## Determination of the biaxial strain in the (001) plane at which LaHO2 (P2_1/m) attains a specified band gap

This record addresses the following question: at which biaxial strain in the (001) plane does the band gap of LaHO2 (P2_1/m) reach 4.065 eV, within 0.005 eV? The answer is determined by calculations with PBE+D3 in CP2K 2026.2. All calculations start from structures previously relaxed with r2SCAN. Results exist for the settings -4.5, -3, -1.5 and 0 % only. Intermediate settings were not computed.

A first calculation at -4.5 % gives 4.160 eV.

A value that is too high at the outermost setting leaves only one direction open. This was the outcome of the first run, and the search continued with -3 %, which gave 4.154 eV.

The last step moved in the right direction but not far enough. The next run, at -1.5 %, gives 4.118 eV.

From the last two points, a linear estimate puts the target at roughly +0.7 %. The nearest setting is 0 %, where the result is 4.063 eV.

With this result the target of 4.065 eV is met within the tolerance, and the search ends.